This section determines the strain along [100] under uniaxial stress for which Rb4SnO4 (P-1) attains a mean nearest-neighbour distance of 2.358 Å, to within 0.001 Å, using PBE calculations in GPAW. Runs can be carried out only at 0, +1, +2 and +3 %, so the answer has to be found among these settings.

The search begins at +1 %, where the result is 2.371 Å. Because the result is too high and a single run cannot reveal the direction to take, a further calculation follows at 0 %. It gives 2.374 Å. The last step went in the wrong direction, so the next run is made on the other side, at +3 %. It gives 2.357 Å. This is within the tolerance, and the search ends here after three runs.

Each of the runs mentioned above is listed in the table that follows, in the order of calculation.

\begin{tabular}{lr}
\hline
strain (\%) & mean nearest-neighbour distance (Å) \\
\hline
1 & 2.371 \\
0 & 2.374 \\
3 & 2.357 \\
\hline
\end{tabular}